The task: find, among 10 crystals of space group P3m1, a crystal whose effective hole mass is 0.40 mₑ, within 0.03 mₑ. Each candidate gets its own PBE calculation in Quantum ESPRESSO.

From earlier calculations, each candidate has the following band gap:

```
candidate     band gap (eV)
NaBiSe2               1.320
Ba2SrZr2SnO9          3.899
Zn3Te2Se              0.542
AlGa5As2P4            0.474
ZnBeTeSe              1.296
AlGa4InN6             0.800
Zn2Be2SeS3            2.062
CaBe2CS               1.235
Pb8Te3Se4S            0.987
GaB2PN2               0.794
```

Among crystals of space group P3m1, a larger band gap mostly goes with a larger effective hole mass, according to earlier results. This guides our next pick.

For Pb8Te3Se4S, our first candidate, the effective hole mass is 0.92 mₑ. Since the value lies above the target, we move to a smaller band gap and take AlGa5As2P4, at 0.474 eV. It yields 0.18 mₑ. The last two results, on a straight line, place the target at a band gap near 0.627 eV. Zn3Te2Se lies closest with 0.542 eV and gives 0.18 mₑ. We need a higher value, so we choose AlGa4InN6, with a larger band gap of 0.800 eV. Its result is 0.56 mₑ. A straight line through the last two results puts the target at a band gap of about 0.691 eV. Of the candidates left, GaB2PN2 comes nearest (0.794 eV), and it gives 0.38 mₑ. So this is the crystal we want. The search takes five runs in total.